Target: a volume per atom of 16.806 Å³ (tolerance 0.020 Å³) for Hg2SO4 (P2/c), to be reached by adjusting the biaxial strain in the (001) plane. Method rev-vdW-DF2, code VASP. Runs are possible at -3, -2, -1 and 0 % only.

The first run, at 0 %, gives 17.047 Å³.

The search moves to -2 %, because the value is too high and stretching a crystal usually gives it more volume. At -2 % the result is 16.799 Å³.

That meets the target of 16.806 Å³. Search complete.

Exactly 16.806 Å³ corresponds to roughly -1.94 %, interpolated between the runs.